For HfO2 (P4_2/nmc), the question is which pressure gives a density of 11.17 g/cm³, within 0.02 g/cm³. Calculations with PBEsol, run in VASP, are used to answer it. The data set covers the settings 0, 2.5, 5 and 7.5 GPa and no others.

The first run, at 0 GPa, gives 10.80 g/cm³. The value so far is too low. Since pressure raises the density, the next setting to try is 2.5 GPa, which gives 10.93 g/cm³.

A straight line through the last two runs reaches the target at about 7.1 GPa. The nearest available setting is 7.5 GPa, which gives 11.17 g/cm³. Since this lies within the tolerance, the search is finished.